The aim is to identify which of 10 crystals of space group Cm has an effective hole mass of 0.14 mₑ, to within 0.03 mₑ. The effective hole mass is calculated with PBE+D3(BJ) in CP2K 2026.2, one candidate at a time. Prior to these calculations, the crystal structures were relaxed with PBE.

Earlier calculations provide the band gap for every candidate. These values are collected below.

```
candidate    band gap (eV)
AlGa5N6               2.05
Al8GaInAs10           1.17
Al8GaInSb10           0.76
La4S5O                2.14
LuGa3O6               2.07
AlGaSbP               0.47
Al3Ga2As3P2           1.46
Al3In2As3P2           1.07
Al5GaP6               1.89
AlGaO3                2.95
```

The choice of candidates draws on earlier results for crystals of space group Cm, which indicate that a larger band gap mostly goes together with a larger effective hole mass. For Al3In2As3P2, the first crystal considered, the effective hole mass comes out as 0.20 mₑ. To lower the result, a candidate with a smaller band gap is selected, namely Al8GaInSb10 (0.76 eV). It yields 0.14 mₑ. The deviation from the target lies within the tolerance. This crystal is accordingly the one sought, found after two runs.